Which of the crystals of the CdI2 type meets a set lattice parameter a

We search 11 crystals of the CdI2 type for one with a lattice parameter a of 3.599 Å, within 0.040 Å, computing candidates one by one with MACE-MPA-0+D3(BJ) in MACE 0.3.16. Below, every candidate appears with its known mean atomic mass.

| candidate | mean atomic mass (u) |
|---|---|
| SnS2 | 61 |
| SnSe2 | 92 |
| HfSe2 | 112 |
| ZrSe2 | 83 |
| SiSe2 | 62 |
| SiS2 | 31 |
| HfS2 | 81 |
| MgCl2 | 32 |
| BeCl2 | 27 |
| BaI2 | 130 |
| MgI2 | 93 |

Earlier results for crystals of the CdI2 type show that those with a higher mean atomic mass mostly have a larger lattice parameter a. This guides the choice of candidates. Starting from SiS2, the calculated lattice parameter a is 3.261 Å. The value lies below the target. Next is SnS2, whose mean atomic mass of 61 u is higher, and it gives 3.656 Å. The value lies above the target. Next is MgCl2, whose mean atomic mass of 32 u is lower, and it gives 3.626 Å. MgCl2 meets the target with 3.626 Å, after three runs.